Objective: a Fermi velocity of 4.296 ×10⁵ m/s ± 0.020 ×10⁵ m/s for V (bcc), reached by adjusting the pressure. Method: r2SCAN+rVV10, run in VASP 6.6.1. Calculations are restricted to the settings 0, 5, 10 and 20 GPa.

Run 1 at 0 GPa: 4.166 ×10⁵ m/s. Setting 10 GPa was chosen next. The first run, at the end of the available range, had given a value below the target, which leaves only settings on one side. The run with 10 GPa gives 4.394 ×10⁵ m/s. A straight line through the last two runs reaches the target at about 5.7 GPa. The nearest available setting, 5 GPa, gives 4.283 ×10⁵ m/s. This agrees with the target within tolerance, which ends the search.

The following table records each of the runs above in the sequence in which they were made.

\begin{tabular}{lr}
\hline
pressure (GPa) & mean Fermi velocity (×10⁵ m/s) \\
\hline
0 & 4.166 \\
10 & 4.394 \\
5 & 4.283 \\
\hline
\end{tabular}